We search 10 crystals that contain aluminium for an elastic constant C11 of 463.9 GPa, within 10.0 GPa, with one PET-OMat-S calculation in UPET per candidate.

Previously calculated mean nearest-neighbour distances of the candidates are given in the table below.

```
candidate    structure  mean nearest-neighbour distance (Å)
AlCu2Ag        Heusler                               2.6315
Al2CoRu        Heusler                               2.5421
Al2MoO6          P-31m                               1.9139
AlInSe3       P6_3/mmc                               2.5873
Al6GaSb2As5        R3m                               2.5095
BaHfAl4Au4        P4mm                               2.6813
Al6Pt3Ir          P3m1                               2.5252
AlGa2N3          P-3m1                               2.0917
Al2PtRh         P4/mmm                               2.6322
LiAlTe2            R3m                               2.6096
```

The choice uses the trend found earlier for crystals that contain aluminium: a larger mean nearest-neighbour distance mostly comes with a lower elastic constant C11. The search begins with Al6Pt3Ir, with an elastic constant C11 of 240.6 GPa. This is too low, so a crystal with a smaller mean nearest-neighbour distance follows: AlGa2N3 (2.0917 Å), which gives 460.7 GPa. This result is within tolerance of the target, so this is the crystal sought.